At which biaxial strain in the (001) plane does the density of Cd7Te4Se2S (Cm) reach 5.42 g/cm³, within 0.01 g/cm³? Calculations with SevenNet-0 in SevenNet answer this. At settings other than -1.6, -0.8, 0, +0.8 and +1.6 %, no runs can be done.

A first calculation at 0 % returns 5.36 g/cm³.

It is known that stretching a crystal usually lowers its density. With the current value too low, that points to −1.6 %, and the run there gives 5.42 g/cm³.

The target of 5.42 g/cm³ is met within the tolerance, and the search is complete after two runs.